## Tuning the lattice parameter c of MgCO3 (R-3c) by varying the pressure

This search looked for the pressure that gave MgCO3 (R-3c) a lattice parameter c of 14.7745 Å, within 0.0300 Å. The lattice parameter c was calculated with PET-MAD-S 1.6, using UPET 0.3.1. Runs were possible only at the settings 0, 3, 6 and 9 GPa, so the calculations were limited to these values.

A first run was made at 9 GPa. It gave 14.4303 Å. At this point the value was too low. From physics, pressure usually shortens the lattice parameters. Following this, 6 GPa was run next and gave 14.5912 Å. From a straight line through the two most recent runs, the target lay at about 2.6 GPa. The next run was made at 3 GPa, the nearest available setting, and gave 14.7701 Å. This was within the tolerance of the target, so the search ended.